The density of GaCuAsCl (I2_12_12_1) is to be brought to 4.355 g/cm³, within 0.040 g/cm³, by choice of the pressure. Runs at several settings are calculated with PBE in the unnamed code. The runs are restricted to 0, 2, 4 and 8 GPa.

A starting run at 4 GPa yields 4.779 g/cm³. Because pressure raises the density, a value that is too high indicates on which side the next setting should lie. The setting 2 GPa was taken and yielded 4.590 g/cm³.

About -0.5 GPa is obtained as a linear estimate from the last two runs. 0 GPa is the nearest setting available, and 4.360 g/cm³ is found there. The target of 4.355 g/cm³ is reached within the tolerance. No further settings were tried.